## Target maximum gap near the Fermi level among point defects in crystals that contain zirconium

This search goes through 11 point defects in crystals that contain zirconium to find a maximum gap near the Fermi level of 4.131 eV within 0.100 eV. The calculations use r2SCAN+D3(BJ)-ATM in the unnamed code, one candidate at a time. The distance to the site's neighbours of each candidate is known from earlier calculations. The values are listed below.

```json
[
  {"candidate": "ZrHf2S6", "crystal structure": "P-3m1", "defect": "Cl-doped, cell of 36 atoms", "mean distance to neighbours (Å)": 2.6763},
  {"candidate": "ZrGeO4", "crystal structure": "P4/nbm", "defect": "Bi-doped, cell of 24 atoms", "mean distance to neighbours (Å)": 2.0904},
  {"candidate": "LiZrAlPd", "crystal structure": "F-43m", "defect": "Na-doped, cell of 32 atoms", "mean distance to neighbours (Å)": 2.7969},
  {"candidate": "ZrTiS4", "crystal structure": "P-3m1", "defect": "Bi-doped, cell of 24 atoms", "mean distance to neighbours (Å)": 2.6638},
  {"candidate": "ZrHf2TiO8", "crystal structure": "P-42m", "defect": "Ta-doped, cell of 48 atoms", "mean distance to neighbours (Å)": 2.1771},
  {"candidate": "ZrTiSe2S2", "crystal structure": "P3m1", "defect": "Br-doped, cell of 24 atoms", "mean distance to neighbours (Å)": 2.7148},
  {"candidate": "Zr3Hf3N4O6", "crystal structure": "Cm", "defect": "C-doped, cell of 32 atoms", "mean distance to neighbours (Å)": 2.1830},
  {"candidate": "ZrO2", "crystal structure": "rutile", "defect": "Hf-doped, cell of 24 atoms", "mean distance to neighbours (Å)": 2.0893},
  {"candidate": "ZrGeTe4", "crystal structure": "Cmc2_1", "defect": "Bi-doped, cell of 36 atoms", "mean distance to neighbours (Å)": 3.0214},
  {"candidate": "Zr3Se4S2", "crystal structure": "R3", "defect": "As-doped, cell of 36 atoms", "mean distance to neighbours (Å)": 2.6468},
  {"candidate": "ZrHf3Se3S5", "crystal structure": "Cm", "defect": "Sc-doped, cell of 24 atoms", "mean distance to neighbours (Å)": 2.6096}
]
```

The choice of candidates is guided by earlier results for point defects in crystals that contain zirconium. In these, the maximum gap near the Fermi level is mostly smaller when the distance to the site's neighbours is larger.

1. The first candidate is Cl-doped ZrHf2S6, with a maximum gap near the Fermi level of 1.166 eV.
2. This result is too low, so the next candidate should have a smaller distance to the site's neighbours. It is Hf-doped ZrO2, with a distance to the site's neighbours of 2.0893 Å, and gives 4.183 eV.

This value is within the tolerance. The search ends with this crystal, after two runs.